### Finding the strain along [0001] under uniaxial stress that gives ZnS (wurtzite) a chosen maximum zone-centre phonon frequency without LO shift

This search uses PET-OMat-S in UPET to find the strain along [0001] under uniaxial stress at which ZnS (wurtzite) reaches a maximum zone-centre phonon frequency without LO shift of 328.6 cm⁻¹ within 0.7 cm⁻¹. The calculations can only be run at the following settings: -1, -0.5, 0, +0.5 and +1 %.

To start, we try +1 %, which gives 315.9 cm⁻¹. With the starting setting at one extreme and its result too low, the remaining options all lay in one direction. Following that direction, 0 % was run next and gave 322.5 cm⁻¹. From a linear estimate based on the last two runs, about −0.92 % should reach the target. The closest setting available is −1 %, giving 330.0 cm⁻¹. Since the target falls between what we got at −1 % and at 0 %, the next run is at −0.5 %, in between. The result is 326.5 cm⁻¹. The target of 328.6 cm⁻¹ falls between the results of the neighbouring settings −1 % and −0.5 %. Because neither result is within the tolerance and there is nothing in between to try, the search ends here. The closest result, 330.0 cm⁻¹, comes from −1 %. A straight-line estimate between the two gives about −0.80 %.